The question here is which pressure brings the density of Mg2ScPO2 (I4/mmm) to 3.21 g/cm³, with a tolerance of 0.02 g/cm³. The runs were done with SevenNet-0 in SevenNet. The set of possible settings is limited to 0, 4, 8 and 16 GPa.

Our first run is at 0 GPa. It yields 3.08 g/cm³.

Our value is too low. It is known that pressure raises the density. Following that, we try 8 GPa and obtain 3.30 g/cm³.

A straight line through the two latest results hits the target at about 4.7 GPa. The closest setting is 4 GPa, with a result of 3.20 g/cm³.

The result lies within the tolerance, and the search is done after three runs.